# Search over share of Si replaced by Ge for a wanted lattice parameter a of Si2SnC3 (P3m1)

For Si2SnC3 (P3m1), the share of Si replaced by Ge was sought at which the lattice parameter a equals 3.23 Å, within 0.01 Å. The answer was obtained from LDA calculations in CP2K. Runs can only be carried out at the following settings: 0, 16.7, 50, 83.3 and 100 %.

At 50 %, the first run gave 3.25 Å. Too high a value was obtained, and one run does not show which way to go. A second run at 0 % gave 3.21 Å. A linear estimate from the last two runs puts the target at about 25 %, so the nearest setting available, 16.7 %, was used next. It gave 3.23 Å. The tolerance is met by this value, so the search was concluded.